Among 12 single layers that contain selenium, the aim is an electron affinity of 3.88 eV within 0.06 eV. Candidates are calculated one after another with r2SCAN+rVV10 in the unnamed code. Listed below is the band gap for each candidate, as found in earlier calculations.

```
candidate    band gap (eV)
BiSb5Te6Se3          0.857
ZrSeS                0.905
VCrP2Se8             0.268
WMoSe4               1.606
ZrTiSnSe6            0.498
MoSe2                1.571
Mo3Se2S4             1.711
Hf3SnSe2S6           0.315
In2Se3               1.680
HfSe2                0.962
InSe                 2.063
In2SeS               2.181
```

For single layers that contain selenium, earlier results point to a trend: a larger band gap mostly comes with a smaller electron affinity. The choice of candidates follows it.

A first calculation, for VCrP2Se8, yields an electron affinity of 5.14 eV. This is too high, so a crystal with a larger band gap comes next: WMoSe4, whose band gap is 1.606 eV. It gives 3.86 eV. Since the result falls within the tolerance of the target, this crystal is the answer and the search ends.